Searching among lead-doped crystals for a given substitution energy

This section searches 9 lead-doped crystals for a crystal with a substitution energy of 1.6 eV, to within 0.2 eV. Each candidate in turn is calculated in UPET 0.3.1 with PET-OMat-S. As a starting point, the change in volume per atom of each candidate is taken from earlier calculations and shown in the table.

```json
[
  {"candidate": "AlNi2AuSb2", "crystal structure": "R3m", "defect": "Pb-doped, cell of 24 atoms", "change in volume (%)": 0.94},
  {"candidate": "YSc2In2N5", "crystal structure": "R-3m", "defect": "Pb-doped, cell of 30 atoms", "change in volume (%)": 1.78},
  {"candidate": "Al3Ga3PN5", "crystal structure": "P3m1", "defect": "Pb-doped, cell of 36 atoms", "change in volume (%)": 4.43},
  {"candidate": "GaAlAs2", "crystal structure": "Pmn2_1", "defect": "Pb-doped, cell of 32 atoms", "change in volume (%)": 2.44},
  {"candidate": "LiBi", "crystal structure": "P4/mmm", "defect": "Pb-doped, cell of 32 atoms", "change in volume (%)": -0.19},
  {"candidate": "ScAl3N4", "crystal structure": "Pmm2", "defect": "Pb-doped, cell of 32 atoms", "change in volume (%)": 3.40},
  {"candidate": "CaMn2Sb2", "crystal structure": "P-3m1", "defect": "Pb-doped, cell of 30 atoms", "change in volume (%)": 0.23},
  {"candidate": "MnGaGe", "crystal structure": "P4/nmm", "defect": "Pb-doped, cell of 24 atoms", "change in volume (%)": 3.63},
  {"candidate": "ZrTe", "crystal structure": "NiAs type", "defect": "Pb-doped, cell of 36 atoms", "change in volume (%)": 2.77}
]
```

Among lead-doped crystals, a larger change in volume per atom has mostly gone together with a higher substitution energy in earlier results, and the search makes use of this.

1. Calculated first, Pb-doped LiBi has a substitution energy of 0.1 eV.
2. Below the target as it is, this result calls for a crystal with a larger change in volume per atom. The choice falls on Pb-doped AlNi2AuSb2, with 0.94 %, which gives 0.8 eV.
3. Fitting a straight line to the last two results gives about 2.23 % as the change in volume per atom for the target. With 2.44 %, Pb-doped GaAlAs2 is the nearest candidate left, and it comes out at 1.7 eV.

Here the target of 1.6 eV is met, and the crystal in question has been found after three runs.